Calculations with LDA in GPAW 26.7.0 are used, one candidate at a time, to find which of 9 crystals that contain tellurium reaches a maximum atomic spin moment of 1.133 μB, allowing 0.060 μB. Structural relaxation was done separately, with PBE+D3(BJ), prior to the calculations reported here. Earlier calculations have already provided the density of states near the Fermi level of every candidate, summarised in the table that follows.

```
candidate   structure  DOS within 0.2 eV of the Fermi level (states/eV per atom)
TiTeS           P-6m2                                                      0.827
VRhGe2Te6          R3                                                      0.473
VPt2Te2Se4      P-3m1                                                      0.508
ZrReTe2S2       P-6m2                                                      0.853
VPt2Te6          C2/m                                                      0.622
TaReTeSe3        P3m1                                                      0.862
TiPTe3            R-3                                                      0.870
ZrVTe2Se2          Pm                                                      0.612
TiVTe4           P2/m                                                      0.680
```

For crystals that contain tellurium, earlier calculations indicate that where the density of states near the Fermi level is higher, the maximum atomic spin moment is mostly smaller. This trend steers the search.

Starting with TiTeS, the calculation gives 0.000 μB.

As the result is too low, the search moves to a lower density of states near the Fermi level and takes ZrVTe2Se2 (0.612 states/eV per atom), which comes out at 1.021 μB.

To bring the result up, a crystal with a lower density of states near the Fermi level is needed, and VPt2Te2Se4, with a density of states near the Fermi level of 0.508 states/eV per atom, gives 1.497 μB.

After three runs, the closest result remains that of ZrVTe2Se2, at 1.021 μB. The search rule and the values obtained so far indicate that the wanted crystal has a density of states near the Fermi level between 0.508 states/eV per atom and 0.612 states/eV per atom, and as no untried candidate lies in that range, the search ends without a match.